Target lattice parameter a of Ga2O3 (R-3c): search over share of Ga replaced by Al

Which share of Ga replaced by Al gives Ga2O3 (R-3c) a lattice parameter a of 4.870 Å, within 0.010 Å? This is determined with PBE in VASP. The settings open to calculation are 0, 25, 50, 75 and 100 %, and no others.

A first run at 0 % yields 5.066 Å. Because the first run, at the end of the range, already came out too high, the search moves to the remaining side and continues with 50 %: 4.937 Å. By a straight line through the last two runs, the target lies near 76 %. At 75 %, the nearest available setting, the result is 4.872 Å. This meets the target within the tolerance. The search ends after three runs.